This search looks for a linear thermal expansion coefficient at 300 K of 7.3 ×10⁻⁶/K, within 0.1 ×10⁻⁶/K, among 10 crystals of space group Cmcm, calculating one candidate at a time with r2SCAN in VASP. The formation energy of every candidate is known from earlier calculations:

| candidate | formation energy (eV/atom) |
|---|---|
| VGaO4 | −2.356 |
| TiSi | −0.795 |
| ScVO4 | −3.155 |
| VAlO4 | −2.877 |
| ZrSi | −0.983 |
| NbSi | −0.610 |
| MgSO4 | −2.153 |
| HfSi | −0.850 |
| VInO4 | −2.306 |
| CdSO4 | −1.564 |

In earlier results for crystals of space group Cmcm, those with a higher formation energy mostly have a larger linear thermal expansion coefficient at 300 K. The choice of candidate follows this trend.

For TiSi, the first candidate, the linear thermal expansion coefficient at 300 K comes out as 7.8 ×10⁻⁶/K. Since the result lies above the target, ZrSi comes next, with a lower formation energy of −0.983 eV/atom. Its value is 7.4 ×10⁻⁶/K. This crystal fits the target, and no further candidates are needed.